Adjustment of biaxial strain in the (001) plane to set the mean nearest-neighbour distance of ZrHf2C3 (Cmcm)

The mean nearest-neighbour distance of ZrHf2C3 (Cmcm) was to be brought to 2.29 Å, within 0.01 Å, by choice of the biaxial strain in the (001) plane. The runs used PET-OMat-S in UPET 0.3.1. Runs were possible only at the following settings: -2.4, -1.6, -0.8 and 0 %.

The run at 0 % came first and gave 2.32 Å. So far the value had been too high. It is known that stretching a crystal usually moves its atoms apart. On that basis -0.8 % was chosen next, and it gave 2.31 Å. A straight line through the last two runs reached the target at about -2.40 %. The nearest setting available, -2.4 %, gave 2.27 Å. The last two runs, joined by a straight line, met the target near -1.60 %. The next run used -1.6 %, as near as was available, and gave 2.29 Å. This was close enough to 2.29 Å, and the search was closed after four runs.

All runs described above are listed below in the order in which they were made.

<table>
<tr><th>strain (%)</th><th>mean nearest-neighbour distance (Å)</th></tr>
<tr><td>0</td><td>2.32</td></tr>
<tr><td>-0.8</td><td>2.31</td></tr>
<tr><td>-2.4</td><td>2.27</td></tr>
<tr><td>-1.6</td><td>2.29</td></tr>
</table>